Picking a crystal by elastic constant C11 from among crystals of three elements

Which of these 10 crystals of three elements has an elastic constant C11 of 299.8 GPa? We accept anything within 10.0 GPa and check candidates one by one with r2SCAN calculations in the unnamed code. Earlier calculations give us the mean nearest-neighbour distance of every candidate, as listed here:

```
candidate  structure  mean nearest-neighbour distance (Å)
NbAu3Se4       P-43m                                 2.54
LiRhO2          R-3m                                 2.09
Ti3Ta3Al2        R32                                 2.64
Zn6SnO8        Fm-3m                                 2.10
TaRuGe        P4/nmm                                 2.61
ZrCo2Si2      I4/mmm                                 2.36
Zn3Sb2P4       P-43m                                 2.56
Hg6Se5S           R3                                 2.62
Al6CuW        P4/mmm                                 2.70
NaCoO2          R-3m                                 2.03
```

Among crystals of three elements, earlier results show that a larger mean nearest-neighbour distance mostly comes with a lower elastic constant C11. This guides which candidate we try next.

1. The first candidate is Zn6SnO8, which gives 214.6 GPa.
2. This is below the target. The next crystal is NaCoO2, whose mean nearest-neighbour distance of 2.03 Å is smaller. It gives 364.4 GPa.
3. From the last two results, a straight line says we need a mean nearest-neighbour distance of roughly 2.06 Å. Among the remaining crystals, LiRhO2 is nearest with 2.09 Å. Its result is 274.2 GPa.

Let's take stock after three runs. Going by the results so far and the rule we used to steer the search, the crystal we want should have a mean nearest-neighbour distance between 2.03 Å and 2.09 Å. None of the candidates we haven't tried yet falls in that window, so the search ends here without a match. The closest we got was LiRhO2, at 274.2 GPa.